The aim is to find, among 8 crystals that contain indium, one with a minimum direct gap of 3.2 eV, give or take 0.2 eV. Candidates are calculated one by one with HSE03 in VASP. The structures used here had been relaxed beforehand with a different method, r2SCAN. The mean atomic mass of each candidate is already known and is listed below.

| candidate | structure | mean atomic mass (u) |
|---|---|---|
| NbInO4 | P2/c | 45 |
| ScGaIn2N4 | Cm | 50 |
| In7As6P | R3m | 92 |
| GaInS3 | P6_3/mmc | 56 |
| YSc2InO6 | R3 | 39 |
| GaIn3Sb3P | Amm2 | 101 |
| InPO4 | I4_1/amd | 35 |
| ScInO3 | Cm | 42 |

Previous results for crystals that contain indium point to a simple pattern. Where the mean atomic mass is higher, the minimum direct gap is mostly smaller, and the search follows that. The first candidate is GaIn3Sb3P, with a minimum direct gap of 0.2 eV. Since the value falls short, we turn to ScGaIn2N4, with a lower mean atomic mass of 50 u. The result is 2.4 eV. Below target. Next is YSc2InO6, chosen for its lower mean atomic mass (39 u), and it gives 5.0 eV. Joining the last two results with a straight line suggests a mean atomic mass near 47 u. Among those left, NbInO4 is nearest with 45 u. It comes out at 4.5 eV. The search ends without a match. Based on the results so far and the rule guiding the search, the wanted crystal should have a mean atomic mass between 45 u and 50 u, but none of the untried candidates falls in that range. The closest result was ScGaIn2N4's, at 2.4 eV. This took four runs in total.